At which biaxial strain in the (001) plane does the mean nearest-neighbour distance of Li2GeO3 (Cmc2_1) reach 1.7780 Å, within 0.0004 Å? We answer this with rigid-ion Morse calculations in LAMMPS 22 Jul 2025. In this exercise, calculations are limited to -2.4, -1.6, -0.8 and 0 %.

At 0 %, the first calculation gives 1.7864 Å. We move to -0.8 %, since the value so far is too high and stretching a crystal usually moves its atoms apart. This run gives 1.7841 Å.

A straight line through the last two runs reaches the target at about -2.92 %. The nearest available setting is -2.4 %, which gives 1.7782 Å. That meets the target of 1.7780 Å within the tolerance, and the search ends.